# Finding the biaxial strain in the (0001) plane that sets the density of Ti4Al2CN (P-3m1)

At which biaxial strain in the (0001) plane does the density of Ti4Al2CN (P-3m1) reach 4.033 g/cm³, within 0.009 g/cm³? We answer this with PBE calculations in VASP 6.6.1. We can only run the calculations at 0, +0.75, +1.5 and +2.25 %.

Starting at 0 % yields 4.138 g/cm³.

So far the result is too high. We know that stretching a crystal usually lowers its density. This points to +1.5 %, which gives 4.053 g/cm³.

Right direction, but too short. We continue to +2.25 % and get 4.010 g/cm³.

The search ends without a match. The target of 4.033 g/cm³ falls between the results for +1.5 % and +2.25 %, but both miss the tolerance. +1.5 % comes closest, at 4.053 g/cm³. Linear interpolation gives about +1.85 % for the target.